For 15 films with (001) faces that contain oxygen, the aim is to find one with an electron affinity of 3.37 eV (tolerance 0.10 eV). The electron affinity was obtained one candidate at a time, using PBEsol in VASP. Earlier calculations provide band gap for all candidates, as summarised below.

| candidate | crystal structure | film | band gap (eV) |
|---|---|---|---|
| SnO2(001) | Fd-3m | 4.5 Å | 1.371 |
| ZnO(001) | rock salt | 10.7 Å | 0.751 |
| MgSnO3(001) | C2/m | 18.1 Å | 1.942 |
| Ti2GeSnO8(001) | Immm | 9.8 Å | 1.356 |
| GeSnO4(001) | P2_1/c | 7.6 Å | 1.025 |
| Al2Ga2SiO8(001) | C2/m | 22.4 Å | 1.762 |
| ZrSO(001) | P2_13 | 8.5 Å | 1.978 |
| BiAsO4(001) | I4_1/a | 11.6 Å | 2.552 |
| LiNbO3(001) | C2/c | 4.9 Å | 2.911 |
| TiMoN2O2(001) | C2/m | 18.9 Å | 1.325 |
| MgSn2O5(001) | Cmcm | 15.3 Å | 1.010 |
| TiSiO4(001) | P2_1 | 4.8 Å | 0.975 |
| MgSiO3(001) | C2/m | 5.5 Å | 2.863 |
| NaClO4(001) | Cmcm | 10.7 Å | 5.523 |
| BaLaScHfO6(001) | – | 9 Å, Sc at the surface | 3.638 |

For films with (001) faces that contain oxygen, earlier results show that a larger band gap mostly goes with a smaller electron affinity. This was used to guide the choice.

For MgSnO3(001), taken as the first candidate, 5.15 eV is obtained. Too high a value is obtained, so the search moves to a larger band gap. BaLaScHfO6(001), at 3.638 eV, gives 2.23 eV. A straight line through the last two results puts the target at a band gap of about 2.976 eV. Of the remaining candidates, LiNbO3(001) comes nearest (2.911 eV), and it gives 3.41 eV. This crystal meets the tolerance and is the one that was looked for.